This search determines the biaxial strain in the (100) plane that brings the density of Ti2CN (Pmm2) to 4.84 g/cm³ (tolerance 0.01 g/cm³). Each run is an r2SCAN calculation in VASP 6.6.1. Runs are available only at -1.2, 0, +1.2 and +2.4 %.

The first run, at 0 %, gives 4.93 g/cm³. Because stretching a crystal usually lowers its density, a value that is too high calls for a move toward +1.2 %. That run gives 4.83 g/cm³. The result matches the target of 4.84 g/cm³ within the tolerance, so the search stops after two runs. By interpolation between runs, a value of exactly 4.84 g/cm³ corresponds to about +1.08 %.